**Search over pressure for a target mean nearest-neighbour distance in CsCuCl3 (P6_3/mmc)**

The target is a mean nearest-neighbour distance of 2.6683 Å ± 0.0030 Å for CsCuCl3 (P6_3/mmc). The pressure is varied, and each setting is evaluated with SevenNet-0 in SevenNet 0.13.0. Runs can be carried out at 0, 1, 2 and 3 GPa and at no other settings.

At 0 GPa, the first calculation yielded 2.6941 Å. As the result is too high and pressure usually brings the atoms closer together, the search was moved accordingly. With 2 GPa, 2.6505 Å was obtained. A straight line through the last two runs reaches the target at about 1.2 GPa. The nearest available setting, 1 GPa, gave 2.6692 Å. The required value of 2.6683 Å is reproduced within the tolerance. No further settings were tried.

The sequence of runs is reproduced in the table that follows.

```
pressure (GPa)  mean nearest-neighbour distance (Å)
0                                            2.6941
2                                            2.6505
1                                            2.6692
```